# A worked search: formation energy across crystals that contain lanthanum

We have 14 crystals that contain lanthanum and want one whose formation energy is −0.74 eV/atom, give or take 0.10 eV/atom. The formation energy is calculated with GPAW at the r2SCAN level, one crystal at a time. From earlier calculations we already know the volume per atom of each candidate:

| candidate | structure | volume per atom (Å³) |
|---|---|---|
| LaYAl2O6 | I-42m | 10.558 |
| Li2LaGa | Heusler | 20.466 |
| LaTe | CsCl type | 30.632 |
| La2ScTaO7 | Cmmm | 14.277 |
| LaAl2Cu3O6 | C2/m | 12.232 |
| LaPb3 | Cu3Au type | 30.182 |
| LaAlGe | I4_1md | 23.617 |
| LaGa2 | Imma | 22.991 |
| LaPd2As2 | I4/mmm | 19.661 |
| LaMnO3 | cubic perovskite | 11.974 |
| LaAu2 | P6/mmm | 24.514 |
| La2Ti2O7 | Fd-3m | 12.936 |
| Li3La | Fm-3m | 26.745 |
| NaLaHf2O6 | P4/mmm | 13.701 |

In earlier results for crystals that contain lanthanum, the volume per atom and the formation energy mostly rise together, with a larger volume per atom going with a higher formation energy. This tells us which candidate to pick.

Our first calculation is for Li3La, and it gives 0.19 eV/atom. Too high. Following the rule of thumb, we move to a smaller volume per atom and try LaGa2 (22.991 Å³), which gives −0.71 eV/atom. That is close enough to the target of −0.74 eV/atom, so the search ends with this crystal.